Goal: among 12 crystals of four elements, find one whose formation energy is -0.57 eV/atom within 0.08 eV/atom. Calculations use PBE in VASP, one crystal at a time. The mean atomic mass of each candidate is already known:

```
candidate     structure  mean atomic mass (u)
NiAgAu2Sn4         P2/m                 129.4
AlAgRuW           F-43m                 104.9
LiScNi2O4        P4/mmm                  29.2
Mg3Zn4CdSe8          Pm                  67.4
Cu3Ag3SnBi         Pmm2                 105.2
Sm2Sc2Ni7Si2       Pbam                  66.0
La2YAl3O9         P-3m1                  39.4
MgHfIn6O12           C2                  54.2
VCo4Mo3Si4        P-43m                  57.2
Dy3GaCoS7          P6_3                  70.0
Sc4Co4Si2Ge5     I4/mmm                  55.7
NdNi3Rh3As4       P-6m2                  84.4
```

Earlier results for crystals of four elements show that a higher mean atomic mass mostly goes with a higher formation energy. This guides the choice.

The search begins with Mg3Zn4CdSe8. The result is -0.89 eV/atom. That falls short. A higher mean atomic mass should help, so we take Dy3GaCoS7 with 70.0 u. It yields -1.76 eV/atom. This breaks the rule of thumb: Dy3GaCoS7 lands further from the target. The mean atomic mass is only a rough guide. The search goes on. Since the result is too low, the next candidate has a higher mean atomic mass: AlAgRuW, at 104.9 u, giving 0.18 eV/atom. A straight line through the last two results puts the target at a mean atomic mass of about 91.4 u. Of the remaining crystals, NdNi3Rh3As4 comes nearest (84.4 u). It gives -0.58 eV/atom. The result meets the target of -0.57 eV/atom, so this is our crystal.